Which biaxial strain in the (110) plane brings the strain normal to the plane of Al2NiRu (P4/mmm) to −0.46 %, within 0.10 %? Calculations with PET-MAD-S 1.6 in UPET can answer this. Please keep in mind that only -2, -1, +1 and +2 % can be computed. Intermediate settings are not accessible.

At −2 %, the calculation gives 1.04 %. Because a crystal that is stretched in a plane usually gets thinner across it, and the current value is too high, the appropriate next step is +1 %. The run there gives −0.52 %.

At +1 %, the result of −0.52 % meets the target of −0.46 %. This took two runs. An interpolation between the runs places −0.46 % itself near +0.88 %.